To find the biaxial strain in the (001) plane at which the band gap of SiGe3 (P-4m2) comes to 0.50 eV, give or take 0.01 eV, I did a series of GLLB-SC runs in GPAW 26.7.0. All structures come from an earlier relaxation with PBEsol. Runs are possible at -3, -2, -1 and 0 % and at no other settings.

Starting at 0 %, I get 0.54 eV. The next run uses -1 % and gives 0.50 eV. I chose it because the first run, made at the extreme setting, gave a result that was too high, so only settings on one side were left. The target of 0.50 eV is met within the tolerance, and the search stops.